### On the share of Al replaced by Ga at which RbKAl2H8 (Cmmm) attains a set density

Sought: the share of Al replaced by Ga at which the density of RbKAl2H8 (Cmmm) reaches 2.205 g/cm³, within 0.050 g/cm³. This is answered by calculations with PBEsol in GPAW. The available settings are limited to 0, 25, 50, 75 and 100 %.

At 25 %, the first result is 2.430 g/cm³.

The result exceeds the target. To learn the direction, a second run is made at 50 %. It gives 2.662 g/cm³.

A straight line through the last two runs reaches the target at about 1 %. The nearest available setting, 0 %, gives 2.197 g/cm³.

This is within the tolerance of the target, and the search ends.